The biaxial strain in the (11-20) plane that gives InAs (wurtzite) a chosen strain normal to the plane

Here, PBEsol calculations in VASP 6.6.1 locate the biaxial strain in the (11-20) plane that gives InAs (wurtzite) a strain normal to the plane of -0.406 % to within 0.080 %. Only the settings -1, -0.5, +0.5 and +1 % are available for this search.

The first run, at -0.5 %, gives 0.421 %. The value so far is too high. Since a crystal that is stretched in a plane usually gets thinner across it, the search moves to +0.5 %, which gives -0.404 %. With this result inside the tolerance, the search concludes after two runs.